This entry tracks the search for the biaxial strain in the (0001) plane that brings the mean nearest-neighbour distance of ZnCdSe2 (P3m1) to 2.530 Å, within 0.001 Å, using PBE calculations in GPAW. Runs exist for -0.5, 0, +0.5 and +1 % and for no other settings.

We start at 0 %, which gives 2.533 Å. The value so far is too high. Since stretching a crystal usually moves its atoms apart, the next setting to try is -0.5 %, which gives 2.530 Å. It is within the tolerance, so the search is done after two runs.